## Finding the shear strain between [100] and [010] that gives HfTi3Si8 (Amm2) a chosen mean nearest-neighbour distance

At which shear strain between [100] and [010] does the mean nearest-neighbour distance of HfTi3Si8 (Amm2) reach 2.4427 Å, within 0.0030 Å? We answer this with PBEsol calculations in VASP. We can run the calculation only at 0, +2.25, +4.5 and +6.75 %.

We begin at 0 % and obtain 2.4970 Å. An extreme setting starts the search, and its result exceeds the target. This leaves candidates on one side only. Among them, +2.25 % comes next and gives 2.4787 Å. From a linear estimate through the last two points, the target lies at about +6.7 %. At +6.75 %, the closest available setting, the calculation gives 2.4415 Å. This lies within the tolerance, and the search ends after three runs.